The aim is to find, among 8 crystals of the NiAs type, a crystal with a density of 11.7 g/cm³, to within 0.4 g/cm³. Each candidate is calculated in turn with SCAN in VASP.

Known values of the mean atomic mass for the candidates:

| candidate | mean atomic mass (u) |
|---|---|
| HfN | 96.25 |
| LiI | 66.92 |
| NbAs | 83.91 |
| SiC | 20.05 |
| CuSn | 91.13 |
| CuPt | 129.31 |
| BeTe | 68.31 |
| VS | 41.50 |

I rely on a trend from earlier results for crystals of the NiAs type: those whose mean atomic mass is higher mostly have a density that is higher. First, SiC: 4.0 g/cm³. Below the target, so the next candidate should have a higher mean atomic mass. CuSn, at 91.13 u, gives 8.3 g/cm³. Too low. I pick CuPt, with a higher mean atomic mass of 129.31 u, and get 14.6 g/cm³. A straight line through the last two results puts the target at a mean atomic mass of about 111.74 u. Of those left, HfN comes nearest (96.25 u), and it gives 14.1 g/cm³. Search ended without a match. The results and the guiding rule point to a mean atomic mass between 91.13 u and 96.25 u, but none of the remaining candidates falls in that interval. Closest result: HfN, with 14.1 g/cm³.